Finding a target electron affinity among films that contain phosphorus

This search looked among 12 films that contain phosphorus for one with an electron affinity of 4.04 eV, within 0.04 eV. Candidates were calculated one after another using HSE06@PBE in GPAW 26.7.0. Relaxed structures were taken from prior PBEsol calculations.

Before the search, the band gap of each candidate was already known from earlier calculations:

| candidate | crystal structure | film | band gap (eV) |
|---|---|---|---|
| Al5As2P3(100) | Imm2 | 5.9 Å | 0.95 |
| GaIn3As2P2(010) | Cm | 6.2 Å | 1.01 |
| ZnPbPF(100) | P4/nmm | 5.9 Å | 1.37 |
| In2AsP(11-20) | P3m1 | 6.3 Å | 1.68 |
| GaP(110) | zinc blende | 11.6 Å | 1.78 |
| GaPO4(100) | I-4 | 9.9 Å | 5.14 |
| Ga3InAs2P2(010) | Cm | 6.0 Å | 0.93 |
| GaAlP2(11-20) | – | 8 Å, P at the surface | 2.01 |
| Al3Ga2As3P2(010) | Cm | 5.9 Å | 0.99 |
| AlInAsP(11-20) | R3m | 16.3 Å | 1.52 |
| Mg2Be4P3N(010) | Cm | 7.0 Å | 2.12 |
| Hg2P3Cl(001) | C2/c | 11.2 Å | 0.55 |

For films that contain phosphorus, earlier results indicated that the electron affinity is mostly smaller where the band gap is larger. This was used to pick candidates.

1. The first candidate was GaIn3As2P2(010), with an electron affinity of 4.44 eV.
2. The value exceeded the target, so the search moved to a larger band gap, taking GaP(110) (1.78 eV). It gave 3.97 eV.
3. A linear estimate from the last two results placed the target near a band gap of 1.67 eV. The closest remaining candidate was In2AsP(11-20), at 1.68 eV, which gave 4.02 eV.

With this, the crystal matching 4.04 eV had been found, after three runs.